# Screening crystals that contain hafnium for formation energy

Calculations with r2SCAN in GPAW 26.7.0, done one candidate at a time, are used to find which of 11 crystals that contain hafnium has a formation energy of −1.9283 eV/atom within 0.0600 eV/atom.

The table lists the mean nearest-neighbour distance for each candidate, known from earlier calculations.

```
candidate    structure  mean nearest-neighbour distance (Å)
HfVO4           P4/mmm                                 2.11
HfMoN2           P-3m1                                 2.23
Zr5Hf3N8         P-6m2                                 2.28
ZrHfMo2N4         Pmm2                                 2.21
Hf3N4             C2/m                                 2.15
HfW2MoN4         P-3m1                                 2.19
Zr2HfTiSi4        Pmm2                                 2.67
Hf4Nb2CN5        P-3m1                                 2.23
HfCo6Si3Ge3      P-6m2                                 2.38
Hf3Nb5C2N6        Amm2                                 2.20
Hf2Nb3C2N3        Imm2                                 2.22
```

Earlier results for crystals that contain hafnium show that those with a larger mean nearest-neighbour distance mostly have a higher formation energy. This guides the choice among the candidates.

The first candidate is Hf2Nb3C2N3, with a formation energy of −1.2162 eV/atom.

Too high a value calls for a smaller mean nearest-neighbour distance. The candidate Hf3N4, with 2.15 Å, is calculated next and gives −1.8741 eV/atom.

This is the crystal the search was looking for, found after two runs.